# Which biaxial strain in the (110) plane gives ZrHfSi2O8 (I-4m2) the desired density

For ZrHfSi2O8 (I-4m2), we search for the biaxial strain in the (110) plane that gives a density of 5.66 g/cm³ within 0.01 g/cm³. The runs use MACE-MPA-0 in MACE 0.3.16. Calculations are available only at -2, -1, 0, +1 and +2 %.

We start at 0 %. This gives 5.62 g/cm³. So far the value is too low. The next setting is −2 %, chosen because stretching a crystal usually lowers its density. It gives 5.71 g/cm³. Drawing a straight line through the last two results points to about −0.9 %. At the nearest setting, −1 %, the result is 5.67 g/cm³. This value is close enough to 5.66 g/cm³. The search is complete after three runs.